Target: a density of states near the Fermi level of 0.71 states/eV per atom, within 0.01 states/eV per atom. Candidates: 8 crystals of space group I4/mmm that contain tin. Method: PBEsol in CP2K 2026.2, one calculation per candidate.

The table below shows each candidate's volume per atom, as found in earlier calculations.

```
candidate   volume per atom (Å³)
ScMn5Sn2C2                 13.73
NiAuSn                     17.46
InNiSn                     19.69
In3Sn                      26.60
ScRe5Sn2C2                 14.51
Si2Sn                      19.67
Al3Sn                      19.74
Au3Sn                      18.81
```

Among crystals of space group I4/mmm that contain tin, a larger volume per atom has mostly gone with a lower density of states near the Fermi level in earlier results. That is used here to pick candidates.

For the first candidate, Si2Sn, the calculated density of states near the Fermi level is 0.46 states/eV per atom.

Since the value falls short, we turn to ScRe5Sn2C2, with a smaller volume per atom of 14.51 Å³. The result is 0.83 states/eV per atom.

Using a linear estimate, a volume per atom of about 16.18 Å³ should hit the target. The best match left is NiAuSn, with 17.46 Å³, and its result is 0.71 states/eV per atom.

The candidate NiAuSn meets the target with 0.71 states/eV per atom, after three runs.